Calculations in Quantum ESPRESSO with PBE give the effective hole mass of one candidate at a time. The search covers 11 crystals of space group I-4m2. The target is 2.78 mₑ, within 0.07 mₑ.

Earlier calculations give the minimum direct gap of each candidate. The table lists them.

```
candidate   minimum direct gap (eV)
Cd5TeSe2S2                      0.4
Ga3As2P                         0.6
YSc2GaN4                        0.7
YSc2InN4                        0.8
YSc2AlN4                        0.5
AlGa2As2P                       1.1
Zn5Te2SeS2                      0.9
ScTaO4                          3.1
ZrHfSiGeO8                      4.7
Zn4HgS5                         1.2
Si4GeC5                         1.6
```

For crystals of space group I-4m2, earlier results help. When the minimum direct gap is larger, the effective hole mass is mostly larger as well. The choice follows this trend.

Candidate one is AlGa2As2P. Its calculated effective hole mass is 0.16 mₑ. The value is below the target. Next is ZrHfSiGeO8, with a larger minimum direct gap of 4.7 eV. It gives 2.82 mₑ. The result matches 2.78 mₑ within the tolerance. The search among the crystals stops here.